The aim is to find, among 10 crystals of two elements, one with a minimum direct gap of 6.76 eV (tolerance 0.10 eV). Candidates are calculated one by one using r2SCAN0 in VASP 6.6.1. Structures were taken as relaxed with PBEsol prior to the calculations reported here.

The candidates and their previously known mean atomic mass are listed here.

```
candidate    structure  mean atomic mass (u)
ZnF2            P3_121                  34.5
SnO2            P3_221                  50.2
CdS           wurtzite                  72.2
CdS        zinc blende                  72.2
AlAs          wurtzite                  51.0
TiO2          P4_2/nmc                  26.6
ScN           P6_3/mmc                  29.5
InS               Pnnm                  73.4
SiGe              P3m1                  50.4
ZrO2            Pca2_1                  41.1
```

For crystals of two elements, earlier results link a higher mean atomic mass to a smaller minimum direct gap in most cases, so candidates were chosen with this in mind. A first calculation for CdS (wurtzite) returns 3.27 eV. The value is below the target, so ZnF2 is chosen for its lower mean atomic mass of 34.5 u. Its result is 7.35 eV. Taking the last two results as points on a straight line places the target at a mean atomic mass near 40.0 u. With 41.1 u, ZrO2 is the nearest remaining candidate. It gives 6.83 eV. ZrO2 gives 6.83 eV and so meets the target. In all, three runs were needed.